Setting the volume per atom of Si3Ge3N8 (Pm) through control of biaxial strain in the (010) plane

Calculations with PET-OMat-S in UPET 0.3.1 serve to establish the biaxial strain in the (010) plane at which Si3Ge3N8 (Pm) attains a volume per atom of 11.287 Å³, within 0.040 Å³. The available runs are restricted to the settings -2, -1, 0, +1 and +2 %.

The first run, at 0 %, gives 11.626 Å³. The last value was too high. Because stretching a crystal usually gives it more volume, the search continued at -1 %, where the value is 11.444 Å³. Drawing a straight line through the two most recent results gives about -1.9 % for the target. The run at -2 %, the nearest available setting, gives 11.269 Å³. The value is within the tolerance of the target, so the search stops here, after three runs in total.